### Finding a target mean nearest-neighbour distance among crystals of four elements

The question was which of 12 crystals of four elements had a mean nearest-neighbour distance of 2.461 Å, within 0.030 Å. We calculated the mean nearest-neighbour distance one candidate at a time, with PBE+D3(BJ) in VASP 6.6.1.

The mean atomic mass did not need calculating. It was known for all candidates, as follows.

```
candidate,mean atomic mass (u)
Ga2CdSnO6 (P-3m1),46.66
WMoTe3Se (P3m1),123.59
Re2Te2SeS (P3m1),123.11
ZrHfBr2N2 (Pmm2),76.26
NbReMo2Se8 (Imm2),91.90
AgSbTeO (P3m1),93.31
Sb3AsTe5S (R3m),111.03
TiSn3Se4S4 (P3m1),70.68
Sb2AsPO8 (Pm),39.78
Li2TiWF12 (R-3m),29.60
TaWTe3Se (P3m1),137.76
TaMoAs2I2 (Cm),113.42
```

Among crystals of four elements, a higher mean atomic mass had mostly gone with a larger mean nearest-neighbour distance in earlier results. We used this to choose. We started with Re2Te2SeS. It gave 2.542 Å. Too high. The next candidate needed a lower mean atomic mass. TaMoAs2I2 had 113.42 u and gave 2.626 Å. The value for TaMoAs2I2 went the wrong way. Mean atomic mass did not explain everything. We kept searching. Since the value exceeds the target, the search moves to a lower mean atomic mass. AgSbTeO, at 93.31 u, gives 2.450 Å. That was within the tolerance, so this crystal was the one sought. No more crystals were tried.